This search targets a mean nearest-neighbour distance of 2.6406 Å (within 0.0200 Å) among 12 crystals that contain silver. I calculate candidates one by one with HSE06 in the unnamed code. Below, the candidates are listed with their mean atomic mass, which is already known.

```
candidate,mean atomic mass (u)
NiAgPd4Sn2 (Pmmm),104
BeAg2SnS4 (I-4),59
Al8Ag3Au4Pt (P1),95
Al2GaAg3S6 (P31m),53
CuAg2 (I4/mmm),93
AlGaCuAgTe4 (I-4),97
AgBF4 (Cmcm),32
InAg2 (Cmcm),110
LiIn2AgS4 (I-4),59
NaCdAgSiS4 (I-4),50
Ga2CuAgTe2SeS (P1),85
CuAg5Sn6 (R-3),110
```

Since earlier results for crystals that contain silver mostly pair a higher mean atomic mass with a larger mean nearest-neighbour distance, I use the mean atomic mass to pick which candidate to try.

InAg2 is calculated first and gives 2.9450 Å.

The result exceeds the target. I therefore choose Ga2CuAgTe2SeS, whose mean atomic mass is lower at 85 u, and obtain 2.4449 Å.

The last two results, joined by a straight line, place the target at a mean atomic mass of roughly 95 u. I take Al8Ag3Au4Pt, whose mean atomic mass of 95 u is closest, and obtain 2.5932 Å.

Following a straight line through the last two results, the target should lie near a mean atomic mass of 98 u. The closest remaining candidate, AlGaCuAgTe4 at 97 u, gives 2.6312 Å.

This crystal is the one sought, as its value is close enough to 2.6406 Å to meet the tolerance.